We look for a crystal among 10 films that contain tungsten with a work function of 4.624 eV, to within 0.070 eV. Each run covers one candidate, with PBE in Quantum ESPRESSO 7.5. The table lists the mean nearest-neighbour distance of each candidate as obtained in earlier calculations.

\begin{tabular}{lrrr}
\hline
candidate & crystal structure & film & mean nearest-neighbour distance (Å) \\
\hline
WMoC2(10-10) & P-3m1 & 7.6 Å & 2.141 \\
TaWSi4(100) & Cmmm & 6.9 Å & 2.581 \\
HfWN2(11-20) & P-6m2 & 3.7 Å & 2.041 \\
NbW(110) & – & 9 Å, W at the surface & 2.673 \\
VW3Si8(010) & Immm & 3.9 Å & 2.501 \\
Ca2WN2(010) & C2/m & 10.3 Å & 2.121 \\
W5Mo(010) & Cmmm & 6.8 Å & 2.698 \\
PtW(001) & Pmma & 15.0 Å & 2.737 \\
W3Mo2(100) & C2/m & 13.0 Å & 2.647 \\
Ta2WMo2(100) & C2/m & 6.5 Å & 2.645 \\
\hline
\end{tabular}

In earlier results for films that contain tungsten, the work function is mostly larger where the mean nearest-neighbour distance is larger. This is used to pick candidates. We start with PtW(001). Its work function comes out as 5.142 eV. The result is above the target, so the next candidate has a smaller mean nearest-neighbour distance. TaWSi4(100), at 2.581 Å, gives 4.248 eV. A straight line through the last two results puts the target at a mean nearest-neighbour distance of about 2.647 Å. Of the remaining candidates, W3Mo2(100) comes nearest (2.647 Å) and gives 4.345 eV. Below target. The next candidate, W5Mo(010), has a larger mean nearest-neighbour distance of 2.698 Å and gives 4.848 eV. Linear estimate from the last two results: mean nearest-neighbour distance about 2.675 Å. Nearest remaining: NbW(110), with 2.673 Å, giving 4.668 eV. With the target, 4.624 eV, met, this is the crystal sought. The search ends after five runs.